The question here is what pressure brings the volume per atom of CrAl3O6 (R3) to 8.94 Å³, within 0.02 Å³. Runs with PBE in Quantum ESPRESSO 7.5 are used to find it. The data set contains runs for 0, 1.5, 3 and 6 GPa, and for no other settings.

Starting at 0 GPa, the calculation gives 9.10 Å³. The value so far is too high. Since pressure lowers the volume per atom, the next run uses 3 GPa, which gives 8.98 Å³. The last step went the right way but not far enough, so the next run is at 6 GPa, further on. It gives 8.87 Å³. No setting meets the tolerance. The target of 8.94 Å³ lies between the results for 3 GPa and 6 GPa, which are neighbouring settings, but neither result is close enough. The closest is 3 GPa, with 8.98 Å³. A straight line between the two results reaches 8.94 Å³ at about 4.1 GPa.